The question is which of 10 sheets that contain oxygen has an electron affinity of 7.2 eV, within 0.2 eV. It is answered by calculating the electron affinity of the candidates one by one, with LDA in Quantum ESPRESSO 7.5. For the relaxation of the crystal structures, which was done before these calculations, PBE+D3(BJ) had been used.

Earlier calculations have provided the band gap of all candidates. They are collected in the following table.

| candidate | form | band gap (eV) |
|---|---|---|
| HgSO4 | single layer | 2.136 |
| CaCdH4O4 | 3 layers | 2.558 |
| Ge2CO2 | single layer | 1.559 |
| AlClO | 2 layers | 5.566 |
| NbIBrO | 2 layers | 0.700 |
| NbI2O | 2 layers | 0.671 |
| PtO2 | 5 layers | 1.270 |
| PbO | 4 layers | 2.049 |
| NiPtO4 | 2 layers | 0.489 |
| CdPb3O4 | 2 layers | 1.333 |

Earlier results for sheets that contain oxygen show that those with a larger band gap mostly have a smaller electron affinity. This is used to guide the choice of the next candidate.

To begin with, the electron affinity of NbI2O is calculated. It is 4.8 eV. The result lies below the target. For this reason NiPtO4 is taken next, as its band gap is smaller (0.489 eV). A value of 7.1 eV is obtained. The target, 7.2 eV, is met within the tolerance, so the search ends with this crystal after two runs.